One at a time, 10 crystals that contain sulfur are calculated with PBE in GPAW until one reaches a band gap of 0.39 eV, within 0.07 eV.

The formation energy of every candidate is known from earlier calculations:

| candidate | structure | formation energy (eV/atom) |
|---|---|---|
| Pb3TeSeS | P3m1 | -0.49 |
| Se3S5 | I4/mmm | 0.44 |
| Co3S4 | Fd-3m | -0.45 |
| NaS | CsCl type | -0.47 |
| Sn2Pb2TeS3 | Pmmm | -0.39 |
| Mg2SeS | F-43m | -1.34 |
| Cr2FeSe2S2 | C2/m | -0.51 |
| LiZrCuS3 | Cmcm | -1.19 |
| Cd3HgSe3S | Pm | -0.53 |
| Mg3Zn2CdSe3S3 | Cm | -1.00 |

In earlier results for crystals that contain sulfur, those with a higher formation energy mostly have a smaller band gap. The choice of candidate follows this trend.

For Mg3Zn2CdSe3S3, the first candidate, the band gap comes out as 1.66 eV. The value exceeds the target, which points to a higher formation energy. Sn2Pb2TeS3, with -0.39 eV/atom, gives 0.00 eV. A straight line through the last two results puts the target at a formation energy of about -0.53 eV/atom. Of the remaining candidates, Cd3HgSe3S comes nearest, at -0.53 eV/atom, and gives 0.19 eV. After three runs, the search stops without a result. The results and the search rule place the wanted formation energy between -1.00 eV/atom and -0.53 eV/atom. None of the untried candidates lies in this interval. The nearest value came from Cd3HgSe3S: 0.19 eV.